# Control of the lattice parameter c of Zr2HfTiSi4 (Pmm2) by pressure

The question was at which pressure the lattice parameter c of Zr2HfTiSi4 (Pmm2) comes to 4.354 Å, within 0.020 Å. We answered it with MACE-MPA-0 calculations in MACE 0.3.16. Runs can be performed at 0, 3, 6, 9 and 12 GPa, and at no other setting.

The first run, at 9 GPa, gave 4.587 Å. So far the result is too high. It is known that pressure usually shortens the lattice parameters. The search therefore moves to 12 GPa. There the value is 4.350 Å. This meets the tolerance. In total, the search required two runs.